This record follows a search through 12 crystals that contain hafnium for an effective electron mass of 0.27 mₑ, within 0.02 mₑ. Each candidate is calculated in turn with PBE, using GPAW. For each candidate, the band gap from earlier calculations is as follows.

```
candidate    structure  band gap (eV)
HfSiGe2O8           P2          2.689
HfSiSn2O8           C2          3.121
ZrHfS4            Pmmn          0.830
Hf3N4            Fd-3m          0.941
Hf3SnC4          P-43m          0.587
HfSnS4             I-4          1.414
SrSc2HfO6       P4/mmm          1.655
Hf2SiSnO8         Immm          2.006
BaHfAl2O6         Imm2          3.848
Zr3HfO8          P-4m2          4.127
HfSiGe3SnN8         Pm          1.436
HfSnO4            P2/c          3.240
```

For crystals that contain hafnium, earlier results suggest that a larger band gap usually comes with a larger effective electron mass, and the search follows this.

For the first candidate, HfSnO4, the effective electron mass comes out as 0.43 mₑ. Since the result exceeds the target, the next choice is HfSiGe2O8, whose band gap of 2.689 eV is smaller. It yields 0.38 mₑ. A straight line through the last two results puts the target at a band gap of about 1.477 eV. Of the remaining candidates, HfSiGe3SnN8 comes nearest (1.436 eV), and it gives 0.27 mₑ. This crystal is the one the search was for. It took three runs to find it.